Target: a band gap of 2.949 eV, with a tolerance of 0.100 eV. Candidates: 9 crystals that contain sulfur. Each is calculated in turn with G0W0@PBE in ABINIT 10.8.3. The crystal structures had been relaxed with PBEsol before these calculations. The mean atomic masses of all candidates are available beforehand and listed here:

```
candidate            mean atomic mass (u)
Rb2S (antifluorite)                    68
Mg3SeS2 (P-6m2)                        36
ZnHgS2 (P3m1)                          83
RbNaS (P4/nmm)                         47
Zn2SeS (P3m1)                          60
MgHg2S3 (P3m1)                         87
MgZnSeS (P3m1)                         50
MgS (zinc blende)                      28
Mg2SO (P4/mmm)                         24
```

For crystals that contain sulfur, earlier results show that the band gap is mostly smaller where the mean atomic mass is higher. We let this guide the search.

1. The calculation for Mg3SeS2, our first candidate, gives a band gap of 3.114 eV.
2. The last value is too high. A higher mean atomic mass points to RbNaS, at 47 u, which gives 4.048 eV.
3. Contrary to the rule of thumb, RbNaS takes us further from the target. The mean atomic mass is clearly not the only factor, and we continue. To lower the result, a crystal with a higher mean atomic mass is selected: Zn2SeS (60 u). Its calculation yields 2.477 eV.
4. From the last two results, a linear estimate places the target at a mean atomic mass of about 56 u. Among the candidates left, MgZnSeS with 50 u is nearest. It gives 2.958 eV.

The value is within the tolerance, so the search ends with this crystal after four runs.